### Crystals of space group C2/m that contain iridium: search for a crystal with the required density

Which of 13 crystals of space group C2/m that contain iridium has a density of 20.3 g/cm³, within 0.4 g/cm³? Candidates were calculated one at a time using PBEsol in VASP. The mean atomic mass was known for each candidate in advance:

| candidate | mean atomic mass (u) |
|---|---|
| Mn2PdIr | 102 |
| RhIr3 | 170 |
| Cu2AgIr | 107 |
| Co5Ir | 81 |
| Mn2NiIr | 90 |
| IrGe | 132 |
| V3IrO8 | 39 |
| Sr3Ir2O7 | 63 |
| Co6Ir | 78 |
| Al3Ir | 68 |
| Al4Ir3 | 98 |
| IrTe2 | 149 |
| CoIr | 126 |

The choice was guided by earlier results for crystals of space group C2/m that contain iridium, among which a higher mean atomic mass mostly went with a higher density. IrTe2 was calculated first. Its density came out at 10.5 g/cm³. To bring the value up, a higher mean atomic mass was needed. RhIr3, at 170 u, was calculated and returned 20.3 g/cm³. The result met the target of 20.3 g/cm³ within the tolerance, so this was the crystal being sought.